**Crystals of space group R-3: selection by volume per atom**

Among 14 crystals of space group R-3, one is sought whose volume per atom equals 18.467 Å³ within 0.600 Å³. Each candidate is calculated in turn with r2SCAN in VASP. The table lists each candidate together with its mean atomic mass, which is already known.

```
candidate  mean atomic mass (u)
La3Co2                    106.9
KSbO3                      41.8
BiSbO3                     75.7
LaFe2BiO6                  55.6
W3SeO12                    51.4
PdPt3Te8                  142.7
MnZnC2O6                   24.0
NbAl10Mo                   38.2
TlMo6Se8                   94.1
ZrMnO3                     38.8
Pd3PtAs8                   92.8
TiZnBr6                    74.1
Ir3RuO8                    67.1
ScFeBi2O6                  61.5
```

The choice is guided by earlier results for crystals of space group R-3, in which a higher mean atomic mass was mostly accompanied by a larger volume per atom.

For the first candidate, ScFeBi2O6, the calculated volume per atom is 13.174 Å³.

Since the result is below the target, a crystal with a higher mean atomic mass is chosen next. This is Pd3PtAs8, whose mean atomic mass is 92.8 u, and its result is 18.204 Å³.

This crystal meets the target of 18.467 Å³ within the tolerance, and the search ends after two runs.